Finding the right strain along [100] under uniaxial stress for a chosen density in Cr2Al (I4/mmm)

The task is to find the strain along [100] under uniaxial stress at which Cr2Al (I4/mmm) has a density of 5.92 g/cm³, within 0.01 g/cm³, using r2SCAN calculations in the unnamed plane-wave code. Here the choice is restricted: a run can be set up at -2, -1, 0, +1 and +2 %, but nowhere else.

A first calculation is made at 0 %. It returns 5.87 g/cm³. It is well established that stretching a crystal usually lowers its density. Given that the current value is too low, -1 % is the natural next choice, and it yields 5.90 g/cm³.

Drawing a straight line through the last two results points to roughly -1.7 %. The closest setting on offer, -2 %, yields 5.93 g/cm³. Close enough: the search is complete.

The table that follows gathers every run in this search, from first to last.

```
strain (%)  density (g/cm³)
0                      5.87
-1                     5.90
-2                     5.93
```